## Which of the crystals of space group P4mm has the wanted elastic constant C11

We look for an elastic constant C11 of 155.3 GPa, within 10.0 GPa, among 12 crystals of space group P4mm. Each candidate gets its own MACE-MPA-0+D3(BJ) calculation in MACE 0.3.16. The table lists the volume per atom of each candidate from earlier calculations.

| candidate | volume per atom (Å³) |
|---|---|
| Ba2TaGaN4 | 16.34 |
| Ca2TaGaN4 | 13.76 |
| Cu2ICl | 21.37 |
| BaCaTi2O6 | 12.41 |
| ScAl2GaN4 | 9.54 |
| Bi2IBrO2 | 22.00 |
| ZnPb3O4 | 18.37 |
| ZnSn3O4 | 17.18 |
| MgSn3O4 | 17.68 |
| CdPbO2 | 17.87 |
| Cu2Bi2SeSO2 | 16.37 |
| MgSn5O6 | 17.87 |

Earlier work on crystals of space group P4mm links volume per atom to elastic constant C11. A larger volume per atom mostly comes with a lower elastic constant C11. The choice of candidates follows this.

We start with ZnPb3O4, which gives 90.3 GPa. Too low. Next comes Cu2Bi2SeSO2, whose volume per atom is smaller at 16.37 Å³. Its result is 156.0 GPa. Its result meets the target of 155.3 GPa. This crystal is the answer.